The lattice parameter a of Sr4CdHgGe2 (R-3m) is to be brought to 5.4421 Å (tolerance 0.0090 Å) by varying the pressure. Each run uses PET-MAD-S 1.6 in UPET. Runs can be set up at 0, 1, 2 and 4 GPa. Intermediate settings are not possible.

Initial setting 0 GPa. Result: 5.5423 Å. With the value too high, 1 GPa is taken next, since pressure usually shortens the lattice parameters. Obtained: 5.4913 Å.

A linear estimate gives about 2.0 GPa. Run at 2 GPa, nearest possible: 5.4458 Å. That meets the target 5.4421 Å within tolerance. Search stopped after three runs.